Which of 11 crystals of space group P-3m1 has a maximum zone-centre phonon frequency without LO shift of 612 cm⁻¹, within 20 cm⁻¹? The maximum zone-centre phonon frequency without LO shift was calculated for one candidate at a time with SevenNet-0+D3(BJ) in SevenNet.

Earlier calculations provide the mean nearest-neighbour distance for every candidate, as given in the following table.

| candidate | mean nearest-neighbour distance (Å) |
|---|---|
| GaInCu2O4 | 1.91 |
| ZrHf2Se6 | 2.68 |
| Ga2InBiO6 | 2.03 |
| In2SeS | 2.60 |
| AlGa2InO6 | 1.97 |
| Cs4TaBiF12 | 2.30 |
| YGa2InO6 | 2.01 |
| ScIn3O6 | 2.13 |
| Ba3ZrSn2O9 | 2.26 |
| Ba3ZrPb2O9 | 2.30 |
| MgB2Cl8 | 1.91 |

For crystals of space group P-3m1, earlier results indicate that the maximum zone-centre phonon frequency without LO shift is mostly lower where the mean nearest-neighbour distance is larger. The choice of candidates follows this tendency.

For In2SeS, the first candidate, the calculated maximum zone-centre phonon frequency without LO shift is 280 cm⁻¹.

To raise the result, a candidate with a smaller mean nearest-neighbour distance is needed. ScIn3O6, at 2.13 Å, gives 602 cm⁻¹.

With 602 cm⁻¹, ScIn3O6 reaches the target of 612 cm⁻¹ after two runs.